# Adjustment of shear strain between [100] and [010] to reach a target mean nearest-neighbour distance in Ni5Pd3 (P2/m)

The aim is to determine at which shear strain between [100] and [010] the mean nearest-neighbour distance of Ni5Pd3 (P2/m) reaches 2.5103 Å, within 0.0006 Å. This is addressed with calculations at the PBEsol level in VASP 6.6.1. Calculations are available only at 0, +0.75, +1.5 and +2.25 %.

The search begins at 0 %, where the result is 2.5172 Å. A value that is too high at the very edge of the range leaves only one direction open. Accordingly, +1.5 % is tried next, with a result of 2.5107 Å. The result meets the target of 2.5103 Å within the tolerance, so the search stops after two runs.